# Search over pressure for a set density in Rb4CuPBr3 (P-6m2)

The question is at what pressure the density of Rb4CuPBr3 (P-6m2) reaches 2.981 g/cm³, to within 0.020 g/cm³. It is answered by calculations with RPBE in SIESTA 5.4.2. Worth bearing in mind that runs are limited to 0, 0.5, 1 and 2 GPa.

A first calculation at 0 GPa comes out at 2.888 g/cm³. Current result too low. Physically, pressure raises the density. That points towards 0.5 GPa, which returns 2.990 g/cm³. Inside the tolerance, so no further runs are needed. Two runs in all.